At which share of Al replaced by B does the shear modulus of AlN (wurtzite) reach 217.99 GPa, within 10.00 GPa? Calculations with PET-OMAD-S in UPET 0.3.1 are used to find out. Runs can be performed at 0, 50, 75 and 100 % and at no other settings.

A first calculation at 0 % yields 117.03 GPa.

A value too low at the extreme setting leaves settings on one side only. Of these, 50 % comes next. Its result is 164.85 GPa.

The last step went the right way but not far enough. The next run, at 75 %, gives 212.68 GPa.

The search ends here, after three runs. The result is within the tolerance.